**Finding the biaxial strain in the (001) plane that gives CuO (P4_2/mmc) the density I want**

Which biaxial strain in the (001) plane brings the density of CuO (P4_2/mmc) to 6.21 g/cm³, within 0.02 g/cm³, can be answered with vdW-DF-cx calculations in SIESTA, and that is what was done here. Runs are only possible at -1.5, 0, +1.5 and +3 %, so the answer has to come from one of those settings.

At 0 %, the first result is 6.09 g/cm³. The value so far is too low, and since stretching a crystal usually lowers its density, the next setting to try is -1.5 %, which gives 6.20 g/cm³. That is within the tolerance of the target, so the search stops here.